Searching crystals with the cubic perovskite structure that contain fluorine for a target elastic constant C12

Among 10 crystals with the cubic perovskite structure that contain fluorine, which one has an elastic constant C12 of 34.78 GPa, within 0.80 GPa? We calculate the elastic constant C12 one candidate at a time with PBEsol in GPAW.

Earlier calculations provide the mean nearest-neighbour distance for all of the candidates, collected in this table:

```
candidate,mean nearest-neighbour distance (Å)
CsMgF3,2.264
KZnF3,2.194
MgAgF3,2.122
KCoF3,2.184
KMnF3,2.273
CsCaF3,2.434
CsHfF3,2.381
CsMnF3,2.336
KNiF3,2.167
KMgF3,2.156
```

We lean on earlier results for crystals with the cubic perovskite structure that contain fluorine here, which show that those with a larger mean nearest-neighbour distance mostly have a lower elastic constant C12. The first candidate is KMnF3, with an elastic constant C12 of 43.65 GPa. The result is too high, so a crystal with a larger mean nearest-neighbour distance comes next: CsHfF3, with a mean nearest-neighbour distance of 2.381 Å. It gives 41.59 GPa. We're above the target, so we pick CsCaF3, whose mean nearest-neighbour distance of 2.434 Å is larger. That gives 26.57 GPa. Let me sum up where we are. The rule behind the search, together with the results in hand, narrows the mean nearest-neighbour distance of the crystal we need to the range from 2.381 Å to 2.434 Å. None of the remaining untried candidates sits inside it, so the search stops here. The closest value we saw was 41.59 GPa, and it belongs to CsHfF3.